Screening crystals of space group P4_2/mcm for a given density

This section searches 10 crystals of space group P4_2/mcm for a crystal with a density of 7.533 g/cm³, allowing a deviation of 0.200 g/cm³. Calculations with MACE-MPA-0 in MACE are carried out for one candidate after another. The table lists each candidate together with its mean atomic mass, which is already known.

| candidate | mean atomic mass (u) |
|---|---|
| Sc2O3 | 27.6 |
| SrHf2PbO6 | 74.8 |
| FeGePb | 111.9 |
| Bi2O3 | 93.2 |
| Y2O3 | 45.2 |
| BaSrHf2O6 | 67.8 |
| Sb2O3 | 58.3 |
| LaAl2BiO6 | 49.8 |
| GaInTeSe | 97.8 |
| SrCaRu2O6 | 42.6 |

The choice is guided by earlier results for crystals of space group P4_2/mcm, in which a higher mean atomic mass was mostly accompanied by a higher density.

The search begins with SrHf2PbO6, and the calculation gives 8.823 g/cm³. The result lies above the target, so the search turns to LaAl2BiO6, whose mean atomic mass of 49.8 u is lower. Its calculated value is 7.399 g/cm³. This is close enough to the target of 7.533 g/cm³, and the search among the crystals ends here.